### Identifying crystals of three elements with a target effective hole mass

Among 12 crystals of three elements, we seek one with an effective hole mass of 0.67 mₑ to within 0.08 mₑ, calculating the effective hole mass with PBE in VASP for one candidate at a time. The crystal structures had previously been relaxed with PBEsol. Earlier calculations provide the band gap for every candidate, as summarised in the following table.

```
candidate  structure  band gap (eV)
Cs3I2Br         Cmmm           3.95
HfSnO4          Cmmm           2.39
Ca2In2O5        C2/c           1.14
Zn2HgS3         P3m1           0.44
ZnGa2Se4         I-4           1.50
CsGeCl3       P2_1/m           3.75
HfGeO4       P-42_1m           2.50
Al3InN4         P3m1           1.42
Zn8SeS7         P3m1           1.68
Al2InN3       Cmc2_1           2.31
SnSiO4            C2           2.62
Si3GeO8           P3           4.70
```

The choice of candidates is guided by the observation, from earlier results for crystals of three elements, that a larger band gap tends to coincide with a larger effective hole mass.

1. The search starts with SnSiO4, yielding 2.26 mₑ.
2. The result is above the target, so Zn2HgS3, with a smaller band gap of 0.44 eV, is calculated next and gives 0.33 mₑ.
3. A linear estimate based on the two latest results gives a band gap of about 0.82 eV. The closest remaining crystal, Ca2In2O5 (1.14 eV), yields 0.70 mₑ.

Ca2In2O5 meets the target with 0.70 mₑ, after three runs.